The pressure giving ScZrNi3Ru3 (P-4m2) a volume per atom of 13.31 Å³ (within 0.02 Å³) is sought. Each run uses PBEsol in GPAW. Runs are available only at 0, 2.5, 5 and 7.5 GPa.

At 0 GPa: 13.64 Å³. The result is too high, and pressure lowers the volume per atom. That points to 2.5 GPa, which was run next and gives 13.48 Å³. From a linear fit to the last two runs, target near 5.2 GPa. Closest setting 5 GPa gives 13.32 Å³. The result is close enough to 13.31 Å³. Search ends.